It was to be determined at which share of Sb replaced by Mg the lattice parameter a of GdSb (rock salt) comes to 6.2878 Å within 0.0010 Å. Calculations were performed with the unnamed code at the r2SCAN level. Calculations can be performed only at the following settings: 0, 6.25, 12.5 and 25 %.

At 12.5 %, a value of 6.2787 Å was obtained in the first run. With the value below the target and only one run available, a second point was required. At 6.25 %, 6.2731 Å was obtained. The last two results, joined by a straight line, place the target at about 22.7 %. At 25 %, the nearest setting available, 6.2878 Å was obtained. This lies within the tolerance, and the search is ended.